Target for LiCl (rock salt): a minimum direct gap of 6.034 eV, within 0.020 eV. I change the biaxial strain in the (001) plane and calculate each setting with PBE in GPAW. Runs are possible at 0, +1.2, +2.4 and +3.6 % and at no other setting.

Run 1 at +3.6 %: 5.981 eV.

My starting point was already at the end of the range, and the result there was too low. That leaves only one direction to go, so the next run was +1.2 %, which gave 6.175 eV.

The linear estimate from the last two runs is about +2.9 %. I used +2.4 %, the closest setting, and got 6.077 eV.

I found no setting that works. Between the adjacent settings +2.4 % and +3.6 % the result passes through 6.034 eV, but neither run is within tolerance. The nearer one is +2.4 % at 6.077 eV. Drawing a straight line between the two results, I would expect the target at roughly +2.9 %.